For MgSe (rock salt), the pressure is varied until the band gap equals 1.82 eV within 0.01 eV. Each run uses PW91 in VASP 6.6.1. For this search, runs are limited to 0, 1.5, 3, 4.5 and 6 GPa.

At 0 GPa, the first calculation yields 1.78 eV.
Because the starting setting lies at the edge of the range and its result is too low, the remaining settings all lie on one side. Of these, 3 GPa is run next and yields 1.85 eV.
Fitting a straight line to the last two results puts the target near 1.7 GPa. The run is made at 1.5 GPa, the nearest available setting, and gives 1.82 eV.
This meets the target of 1.82 eV: at 1.5 GPa the value is 1.82 eV. The search took three runs.

The table that follows summarizes every run, in the order in which it was made.

```
pressure (GPa)  band gap (eV)
0                        1.78
3                        1.85
1.5                      1.82
```